The aim is to find which of 11 crystals of three elements has a Debye temperature of 624.4 K, to within 8.0 K. The Debye temperature is calculated with PET-MAD-S 1.6 in UPET 0.3.1, one candidate at a time. Earlier calculations provide the volume per atom of every candidate, as listed in the following table.

```
candidate,structure,volume per atom (Å³)
Cu2GeS3,Cm,18.493
Y4GaN5,R3m,16.928
AgAuSn2,P-3m1,23.202
Mg4TeSe3,P3m1,28.096
BaSO4,Cmcm,16.868
AgInTe2,I-42d,34.051
In8Sb3N5,Pm,22.806
Cu4Br3Cl,Pm-3m,18.394
SrCaBi,Imm2,36.194
HfTi2N3,Immm,10.317
Ag2BrF,R-3m,18.750
```

Earlier results for crystals of three elements show that those with a larger volume per atom mostly have a lower Debye temperature. This trend, which holds for crystals of three elements, guides the choice of candidates.

Beginning with BaSO4, the result is 267.0 K.

The value is too low. A crystal with a smaller volume per atom is taken next, HfTi2N3 (10.317 Å³), and gives 619.4 K.

This is the crystal sought, as its value is close enough to 624.4 K.